I tried to identify which of 10 crystals of space group Pna2_1 has a volume per atom matching 23.4 Å³ within 0.5 Å³. For this I ran PET-MAD-S 1.6 calculations in UPET, one candidate at a time.

I started from the known mean atomic mass of the candidates, listed below.

```
candidate  mean atomic mass (u)
ScInN2                       47
MgSiP2                       29
MgSiN2                       20
SiO2                         20
MgGeN2                       31
MgSiAs2                      51
ZnSnN2                       53
CdP2                         58
Al2O3                        20
MgSiSb2                      74
```

Since earlier results for crystals of space group Pna2_1 show that a higher mean atomic mass mostly means a larger volume per atom, I used the mean atomic mass to decide where to look next.

I started with ScInN2, which gave 15.0 Å³.

Because the result was too low, I looked for a higher mean atomic mass and chose MgSiSb2 at 74 u. I got 30.3 Å³.

A linear estimate from the last two results pointed to a mean atomic mass of about 62 u. I picked CdP2, with 58 u, as the closest remaining crystal and obtained 23.4 Å³.

So this is the crystal I was searching for, and I stopped at this point.